## Crystals of four elements screened for a given effective electron mass

Among 9 crystals of four elements, one with an effective electron mass of 0.220 mₑ, within 0.040 mₑ, was sought. Each candidate was calculated in turn with r2SCAN in the unnamed plane-wave code. Relaxation of the structures had been done with LDA, ahead of the calculations listed here.

Values of the minimum direct gap from earlier calculations are given below for all candidates.

| candidate | structure | minimum direct gap (eV) |
|---|---|---|
| InBiSO2 | I4mm | 1.53 |
| Ga2In2N3F3 | R3 | 1.22 |
| Zn3BeCd4Te8 | Pm | 1.69 |
| ZnIn2SiO6 | I4/m | 1.43 |
| Ga2In3As2P3 | Imm2 | 1.02 |
| LaNb2AlO8 | C2 | 3.75 |
| LaScNb2O8 | C2 | 3.91 |
| MgIn2SiO6 | I4/m | 1.47 |
| RbVCrO6 | Imma | 1.14 |

Earlier results for crystals of four elements showed that those with a larger minimum direct gap mostly had a larger effective electron mass. This guided the choice of candidates.

The calculation for LaScNb2O8, taken first, gave 1.438 mₑ. The value was above the target. A smaller minimum direct gap was needed, and Ga2In3As2P3, at 1.02 eV, gave 0.082 mₑ. A straight line through the last two results put the target at a minimum direct gap of about 1.31 eV. Of the candidates left, Ga2In2N3F3 came nearest, at 1.22 eV, and gave 0.207 mₑ. This one fell within the tolerance and was taken as the result of the search for 0.220 mₑ.